Task: find the pressure at which the lattice parameter b of ZrHfO4 (Pmmn) reached 3.562 Å, within 0.001 Å. Calculations were run with PBEsol in VASP. Settings available for the runs: 0, 1.5, 3 and 4.5 GPa. Nothing in between could be run.

A first calculation at 0 GPa gave 3.569 Å.

So far the result was too high. It is known that pressure usually shortens the lattice parameters. On that basis 1.5 GPa was chosen next. It gave 3.562 Å. This result was close enough to the target of 3.562 Å, within the tolerance, and the search was finished.